A search over the biaxial strain in the (100) plane for a given volume per atom of Mg2ZnCdO4 (C2/m)

The exercise asked at which biaxial strain in the (100) plane the volume per atom of Mg2ZnCdO4 (C2/m) reached 10.61 Å³, within 0.03 Å³. Calculations with PBEsol in the unnamed plane-wave code were used to answer it. Runs could be carried out only at -2, -1, 0, +1 and +2 %, so the search was restricted to these settings.

A first run was made at 0 %. It gave 10.50 Å³. Given a value that was too low, and given that stretching a crystal usually gives it more volume, the search moved to +1 %. The calculation returned 10.63 Å³. This fell within the tolerance, so the search was complete after two runs. Interpolated between the runs, the value of 10.61 Å³ itself corresponded to about +0.85 %.